The study seeks the strain along [110] under uniaxial stress at which ZnAl4CdO8 (F-43m) has a mean nearest-neighbour distance of 1.9579 Å, within 0.0008 Å. We run PBE in VASP to find it. Runs are available at 0, +1.5, +3 and +4.5 % and at no other setting.

The search begins at +4.5 %, which gives 1.9417 Å. With the first run at an end setting already too low, the search continues in the one direction left open. It tries +3 % and obtains 1.9469 Å. The last two runs define a straight line that hits the target at about −0.2 %. We calculate at the nearest available setting, 0 %, which gives 1.9577 Å. This falls inside the tolerance, and no further run is needed.

The table that follows summarizes the runs above, ordered as we make them.

| strain (%) | mean nearest-neighbour distance (Å) |
|---|---|
| 4.5 | 1.9417 |
| 3 | 1.9469 |
| 0 | 1.9577 |